## Searching among crystals that contain barium for a crystal with a chosen formation energy

Calculations at the LDA level in VASP are used here to find, one by one, which of 11 crystals that contain barium has a formation energy of -2.8311 eV/atom, within 0.1000 eV/atom. Earlier calculations already provide mean nearest-neighbour distance for all candidates, summarised in this table.

| candidate | structure | mean nearest-neighbour distance (Å) |
|---|---|---|
| BaSrTiSnO6 | Pmmm | 2.129 |
| BaLi5 | P6/mmm | 3.090 |
| Ba2AgAuBi2 | P-6m2 | 3.063 |
| Ba2LaTaO6 | P4/mmm | 2.254 |
| BaSr5O6 | P-62m | 2.501 |
| BaPbH4 | P-6m2 | 2.447 |
| BaSrCuBrO2 | R-3m | 2.255 |
| BaZrSnPbO6 | Pmm2 | 2.173 |
| Ba2NbBiO6 | Fm-3m | 2.210 |
| BaSrHfSnO6 | P4/mmm | 2.196 |
| BaLaTi2O6 | Fm-3m | 2.119 |

In earlier results for crystals that contain barium, mean nearest-neighbour distance and formation energy mostly rise together: a larger mean nearest-neighbour distance goes with a higher formation energy. This guides the choice.

A first calculation on BaSrTiSnO6 yields -3.0760 eV/atom. Since the result is too low, BaSrHfSnO6 is chosen next for its larger mean nearest-neighbour distance of 2.196 Å, and it gives -3.2142 eV/atom. The result for BaSrHfSnO6 moved away from the target, against the rule of thumb, so mean nearest-neighbour distance is not all that counts. The search goes on. Since the result is too low, BaSrCuBrO2 is chosen next for its larger mean nearest-neighbour distance of 2.255 Å, and it gives -2.3010 eV/atom. Joining the last two results by a straight line gives a mean nearest-neighbour distance of about 2.221 Å. Ba2NbBiO6, with 2.210 Å, is nearest among those left and yields -2.8277 eV/atom. The search is complete after four runs, since this crystal meets the target.